## Locating the pressure at which BeTe (zinc blende) attains a required density

The aim here is to find the pressure for which BeTe (zinc blende) has a density of 5.02 g/cm³, to within 0.01 g/cm³. Calculations were carried out with the unnamed plane-wave code at the PBE level. Runs are available at -2, -1, 0, 0.3, 0.7, 1.5, 3, 5, 7.5 and 10 GPa and at no other settings.

The initial setting of 0 GPa results in 4.99 g/cm³. Because pressure raises the density, a result that is too low points towards 0.7 GPa. The calculation at that setting gives 5.05 g/cm³.

The last two values, joined by a straight line, point to about 0.35 GPa. Since 0.3 GPa is the closest available setting, it was used next and gives 5.02 g/cm³. With the target of 5.02 g/cm³ now matched within the tolerance, the search ends after three runs.